Calculations with PBE in GPAW are used, one candidate at a time, to find which of 8 crystals with the Heusler structure that contain ruthenium reaches a Young's modulus of 304.0 GPa, allowing 4.0 GPa.

Earlier calculations have already provided the formation energy of every candidate, summarised in the table that follows.

```json
[
  {"candidate": "Ru2SiAs", "formation energy (eV/atom)": -0.21},
  {"candidate": "Al2CoRu", "formation energy (eV/atom)": -0.62},
  {"candidate": "LiRu2W", "formation energy (eV/atom)": -0.03},
  {"candidate": "RuWSi2", "formation energy (eV/atom)": -0.13},
  {"candidate": "Ru2SiGe", "formation energy (eV/atom)": -0.40},
  {"candidate": "LiTaRu2", "formation energy (eV/atom)": -0.17},
  {"candidate": "CoRu2Sn", "formation energy (eV/atom)": 0.16},
  {"candidate": "NbAlRu2", "formation energy (eV/atom)": -0.64}
]
```

For crystals with the Heusler structure that contain ruthenium, earlier calculations indicate that where the formation energy is higher, the Young's modulus is mostly lower. This trend steers the search.

The crystal RuWSi2 comes first, and its Young's modulus turns out to be 159.7 GPa. Since the result lies below the target, the next candidate should have a lower formation energy. The crystal NbAlRu2, with −0.64 eV/atom, gives 303.3 GPa. This meets the target of 304.0 GPa within the tolerance, so this crystal is the match, after two runs.